Among 10 crystals of space group Cm, the aim is one with a mean nearest-neighbour distance of 2.33 Å, within 0.02 Å. Candidates are calculated one after another with PBE in VASP.

The candidates and their known mean atomic masses are as follows.

```
candidate     mean atomic mass (u)
MgNiSe2                       60.2
Ga2InP3                       57.9
Zn2CdHgTe4                   119.3
Nb2AsP3                       58.9
Al2Ga2As2PN                   48.5
Mg2SeS                        39.9
Al2Ga3InAs5N                  63.9
Mg2Zn3Te4S                    78.7
MgGeO3                        29.0
Ge2BiSbTe5                   123.8
```

The choice of candidates rests on earlier results for crystals of space group Cm: those with a higher mean atomic mass mostly have a larger mean nearest-neighbour distance.

1. The search begins with MgGeO3, whose mean nearest-neighbour distance is 1.85 Å.
2. That is too low, so the next candidate has a higher mean atomic mass: Al2Ga3InAs5N, at 63.9 u. It gives 2.33 Å.

That meets the target of 2.33 Å, and the search stops after two runs.